Identification of a crystal with a given maximum atomic spin moment from among films that contain manganese

From 14 films that contain manganese, a crystal is to be identified whose maximum atomic spin moment is 3.33 μB, within 0.05 μB. The maximum atomic spin moment is obtained one candidate at a time from PBE calculations in Quantum ESPRESSO 7.5.

For each candidate, the mean nearest-neighbour distance has already been calculated. The values are as follows.

| candidate | crystal structure | film | mean nearest-neighbour distance (Å) |
|---|---|---|---|
| NbMnP2(10-10) | P-3m1 | 8.6 Å | 2.387 |
| MnCdS2(100) | Pmn2_1 | 6.1 Å | 2.397 |
| MnCoSi(100) | Pnma | 8.6 Å | 2.313 |
| MnCoB2(100) | Pmn2_1 | 9.1 Å | 1.940 |
| MnNi2(110) | I4/mmm | 7.5 Å | 2.436 |
| MnInNi2(110) | Heusler | 8.6 Å | 2.533 |
| MnNi2Sn(110) | Heusler | 8.6 Å | 2.542 |
| V3Mn2O10(001) | – | 7 Å, Mn at the surface | 1.853 |
| MnGaCo2(110) | Heusler | 4.0 Å | 2.473 |
| MnFeCo2(010) | Immm | 4.1 Å | 2.389 |
| VMnO4(100) | Cmmm | 12.7 Å | 1.841 |
| MnP(100) | Pnma | 7.8 Å | 2.292 |
| MnCoGe(11-20) | P6_3/mmc | 6.1 Å | 2.442 |
| VMnBi2(11-20) | P-3m1 | 4.2 Å | 2.811 |

Among films that contain manganese, a larger mean nearest-neighbour distance has in earlier results mostly gone with a larger maximum atomic spin moment, and the search is guided accordingly.

For MnInNi2(110), the first candidate, the calculation gives 3.73 μB. The result lies above the target. The next choice is therefore MnCoSi(100), whose mean nearest-neighbour distance of 2.313 Å is smaller. Its result is 3.36 μB. The result matches the target of 3.33 μB within the tolerance, so this crystal is the one looked for, found after two runs.